We want the biaxial strain in the (0001) plane that brings the density of NbMoS4 (P-6m2) to 4.91 g/cm³. A deviation of up to 0.01 g/cm³ is accepted. The runs use LDA, in GPAW 26.7.0. Runs are only possible at -1.2, 0, +1.2 and +2.4 %.

We start at -1.2 %. The result is 5.12 g/cm³.

So far the value is too high. Since stretching a crystal usually lowers its density, the search moves to +1.2 %. The result is 4.91 g/cm³.

That is close enough to 4.91 g/cm³. The search stops after two runs.